**Finding a target minimum direct gap within crystals that contain magnesium**

Goal: a minimum direct gap of 5.765 eV, with a tolerance of 0.200 eV. Candidates: 14 crystals that contain magnesium. Method: PBE0@PBE in GPAW, one crystal per run. Geometries were taken from PBE relaxations done before these calculations. Candidates with their known mean atomic mass:

| candidate | structure | mean atomic mass (u) |
|---|---|---|
| MgZnW2O8 | P2 | 48.8 |
| Mg7ZnO8 | P2/m | 22.7 |
| NaMgSb | P4/nmm | 56.4 |
| MgZnSe2 | R3m | 61.9 |
| MgZnCd2Se2S2 | Fmm2 | 67.1 |
| MgGeO3 | C2/c | 29.0 |
| Mg3PbF8 | Pm-3m | 36.0 |
| MgSiO3 | C2/c | 20.1 |
| MgTe | NiAs type | 76.0 |
| Mg2Al2GaInO8 | Pm | 29.7 |
| MgZnCdO3 | Imm2 | 41.7 |
| MgTe | zinc blende | 76.0 |
| MgMoH2O5 | P-1 | 22.5 |
| SrMgTeSe | R3m | 79.6 |

Among crystals that contain magnesium, those with a higher mean atomic mass mostly have a smaller minimum direct gap, according to earlier results. The choice follows that. Starting with NaMgSb gives 2.361 eV. To bring the value up, the next candidate has a lower mean atomic mass: MgMoH2O5 (22.5 u). It returns 6.693 eV. A straight line through the last two results puts the target at a mean atomic mass of about 29.8 u. Closest among those left is Mg2Al2GaInO8 (29.7 u), which gives 5.033 eV. Joining the last two results by a straight line points to a mean atomic mass of roughly 26.5 u. MgGeO3 lies nearest with 29.0 u and yields 5.677 eV. Done in four runs: this crystal is the one that was looked for.